The question was which of these 10 crystals of three elements has a minimum direct gap of 6.5 eV, give or take 0.2 eV. I ran the candidates one by one with HSE06@PBE in GPAW. I didn't relax the structures with the method used here. They had been relaxed with LDA beforehand.

The table lists the mean atomic mass of each candidate. These values were known beforehand.

| candidate | structure | mean atomic mass (u) |
|---|---|---|
| Ge2SiN4 | Pm | 33 |
| Tl2ICl | R-3m | 143 |
| In3AsP2 | P3m1 | 80 |
| GaInTe3 | Cm | 113 |
| SiGeO4 | Cmmm | 27 |
| MgSiO3 | C2/c | 20 |
| Li2LuCl5 | I4/m | 46 |
| ZrSO | P2_13 | 46 |
| Li2SO3 | Cc | 16 |
| Si3Ge3N8 | C2 | 30 |

Earlier results for crystals of three elements show that those with a higher mean atomic mass mostly have a smaller minimum direct gap. I used that to pick the next candidate.

First up was Si3Ge3N8. The result was 4.9 eV.

Too low. Next was Li2SO3, with a lower mean atomic mass of 16 u. The result was 6.4 eV.

This one fits, so I stopped here.